### Which share of Pb replaced by Al gives Pb (fcc) the wanted density

I looked for the share of Pb replaced by Al at which the density of Pb (fcc) comes to 10.85 g/cm³, within 0.30 g/cm³, using PBE in GPAW. We can only run the calculations at 0, 25, 50 and 75 %.

The first setting is 75 %. The result is 5.57 g/cm³. With the first run at the limit of the range giving a value that was too low, every remaining setting lies on one side of it. Next in line was 25 %, which gave 9.28 g/cm³.

A straight line through the last two runs reaches the target at about 4 %. The nearest available setting is 0 %, which gives 10.82 g/cm³. That meets the target: at 0 % the value is 10.82 g/cm³, after three runs.